For ZnS (wurtzite), we look for the strain along [11-20] under uniaxial stress that gives a minimum direct gap of 2.18 eV within 0.01 eV. The minimum direct gap is calculated with PBE, using FLEUR. The crystal structures were relaxed beforehand with a different method, PBEsol. Runs can be done at -3, -2, -1 and 0 %, and at no other setting.

The first run, at 0 %, gives 2.29 eV. The result of the first run, made at the edge of the range of settings, was above the target. This leaves settings on one side only. Of these, -1 % is run next, with the result 2.26 eV. A straight line through the last two runs reaches the target at about -3.7 %. The nearest available setting is -3 %, and it gives 2.18 eV. This lies within the tolerance around the target, and the search is complete after three runs.